There are 8 crystals of space group Cm to choose from. The aim is a band gap of 0.90 eV, within 0.04 eV. Candidates are calculated one after the other with PBEsol+D3(BJ) in GPAW. All structures had already been relaxed with PBE+D3(BJ). This is a different method from the one used for the values.

The mean atomic mass of all candidates is already available. It is listed below.

```
candidate      mean atomic mass (u)
Sn2SeS3                        68.8
In6Se5S                        93.0
BiSbSe3                       113.5
In3SbSe4S2                     84.6
AlAgBr2Cl2                     60.9
BiSbTe3                       142.7
HgPBr                         103.8
AlGa2In3Se4S2                  74.2
```

We use a rule from earlier results for crystals of space group Cm. In these crystals, the band gap mostly falls as the mean atomic mass rises. So a higher mean atomic mass points to a smaller band gap.

1. First, BiSbSe3 is calculated. Its band gap is 0.16 eV.
2. The value is too low. We therefore choose a crystal with a lower mean atomic mass. That crystal is In3SbSe4S2, with 84.6 u. It gives 0.38 eV.
3. The result is too low. The search moves to a lower mean atomic mass. The next candidate is Sn2SeS3, at 68.8 u. It yields 0.88 eV.

This value is close enough to 0.90 eV. The search is complete after three runs.